Adjusting the pressure to set the entropy at 298 K of BeTe (zinc blende)

Using LDA in Quantum ESPRESSO, we look for the pressure at which the entropy at 298 K of BeTe (zinc blende) equals 25.0 J/(K·mol of atoms) to within 0.1 J/(K·mol of atoms). For this question the available settings are 0, 2, 4 and 6 GPa. Intermediate values cannot be run.

The search begins at 2 GPa, with a result of 25.4 J/(K·mol of atoms).

Since the result is too high and the direction is not yet known, a second run follows at 0 GPa, giving 25.9 J/(K·mol of atoms).

A straight line through the last two runs reaches the target at about 3.6 GPa. The nearest available setting is 4 GPa, which gives 25.0 J/(K·mol of atoms).

With this result inside the tolerance, the search is complete. It took three runs in total.

The table below lists all of the runs described above, in the order in which they were made.

| pressure (GPa) | entropy at 298 K (J/(K·mol of atoms)) |
|---|---|
| 2 | 25.4 |
| 0 | 25.9 |
| 4 | 25.0 |